## AlIn4As5 (Cm): adjusting strain along [010] under uniaxial stress to obtain a required transverse strain

This brief records a search for the strain along [010] under uniaxial stress that brings the transverse strain of AlIn4As5 (Cm) to 0.903 %, to within 0.090 %, using PET-OMAD-S as implemented in UPET. Results can be obtained at -3, -1.5, +1.5 and +3 %. Intermediate or additional settings are not available.

The run at -1.5 % returns 0.415 %.

At this stage the result is too low. It is known that a crystal that is stretched in one direction usually shrinks across it. The search therefore moves to -3 %, where the value is 0.841 %.

The value is sufficiently close to the target of 0.903 %, and the search is complete after two runs.